This section follows a search for the biaxial strain in the (110) plane at which the in-plane stress of Ag (fcc) equals -2.5 GPa within 0.2 GPa, using MS-B86bl in VASP. We cannot choose the setting freely, because runs are possible only at -1.5, -0.75, +0.75 and +1.5 %.

The search begins at +1.5 %, where the value is 2.3 GPa.
Our current result is too high. We know from physics that more stretching needs more tensile stress. This points to -0.75 % as the next setting, and the calculation gives -1.2 GPa.
From a straight line through the two latest points, the target should lie near -1.59 %. The closest setting available, -1.5 %, yields -2.6 GPa.
This result is close enough to the target of -2.5 GPa, and the search stops after three runs.